### Dependence of the band gap of AlGaIn2O6 (Cm) on biaxial strain in the (001) plane

Target: band gap of AlGaIn2O6 (Cm) equal to 1.387 eV ± 0.005 eV, varying the biaxial strain in the (001) plane. Method: PBEsol, run in VASP. Runs can be performed at -2, -1, 0, +1 and +2 %, and at no other setting.

Starting at 0 %, the result is 1.408 eV. Too high. With one point the direction is undetermined, so the next run is at -1 %: 1.433 eV. Assuming a straight line through the last two results, the target lies near +0.8 %. The run is made at the closest available setting, +1 %, and gives 1.384 eV. At +1 %, with 1.384 eV, the target of 1.387 eV is met after three runs.